**Selecting a crystal with a target Young's modulus from crystals of space group P-6m2 that contain gold**

This section seeks, among 12 crystals of space group P-6m2 that contain gold, a crystal whose Young's modulus equals 60 GPa to within 2 GPa, with each candidate calculated in turn using PET-OMat-S as implemented in UPET 0.3.1.

The formation energy of each candidate, known from earlier calculations, is listed in the following table.

```
candidate	formation energy (eV/atom)
RbGa6Au4	-0.2625
Ba2AgAuP2	-0.8138
Ag2AuPd	-0.0590
Ca2AgAuP2	-0.8193
CdNi2Au2Ge	0.0178
V2CuAuTe4	-0.0994
Sr2AgAuP2	-0.8419
Sr2AgAuAs2	-0.8550
RbCd6Au4	-0.2107
Sr2AgAuSb2	-0.8104
AgAuSn2	-0.0997
CuAuSn2	-0.1255
```

Earlier results for crystals of space group P-6m2 that contain gold show that those with a higher formation energy mostly have a lower Young's modulus, and this trend guides the choice of candidates.

The search opens with RbCd6Au4, for which the Young's modulus comes to 36 GPa.

Since this is too low, a crystal with a lower formation energy is taken next: Sr2AgAuSb2, with a formation energy of -0.8104 eV/atom, which gives 63 GPa.

The result lies above the target, so the next candidate should have a higher formation energy. This is RbGa6Au4, whose formation energy is -0.2625 eV/atom, and it yields 60 GPa.

This crystal is therefore the one that was sought, and the search ends here.